## Finding the biaxial strain in the (001) plane that gives NaIO4 (I4_1/a) a chosen strain normal to the plane

The goal here is to find the biaxial strain in the (001) plane at which NaIO4 (I4_1/a) has a strain normal to the plane of 0.5 %, within 0.1 %. We answer this with PET-OMAD-S, using UPET. The runs can only be made at the following settings: -1, -0.5, +0.5 and +1 %.

The search begins with a run at -1 %, which gives 0.9 %. To correct a value that is too high, we use the fact that a crystal that is stretched in a plane usually gets thinner across it. This leads to +0.5 %, and the run gives -0.4 %. The last two runs define a straight line, which crosses the target at about -0.54 %. At -0.5 %, the nearest available setting, the result is 0.5 %. Since this is close enough to 0.5 %, the search is complete.